## Adjusting strain along [001] under uniaxial stress to bring TiAl3 (I4/mmm) to a target basal-plane Drude plasma energy

Aim of these runs: find the strain along [001] under uniaxial stress at which the basal-plane Drude plasma energy of TiAl3 (I4/mmm) comes to 4.553 eV within 0.005 eV. Method: r2SCAN, program: the unnamed code. Runs are possible at -0.8, 0, +0.8 and +1.6 % only, so I have to work with those points.

Starting point: +0.8 %, giving 4.617 eV. That is too high, and one run does not tell me which way to move, so I try +1.6 % next. It gives 4.625 eV. The value moved away from the target, so I switch to the other side, -0.8 %, and get 4.522 eV. From a straight line through the last two runs the target should lie at about -0.08 %. At 0 %, the closest I can use, I get 4.553 eV. That is within the tolerance, so I stop here after four runs.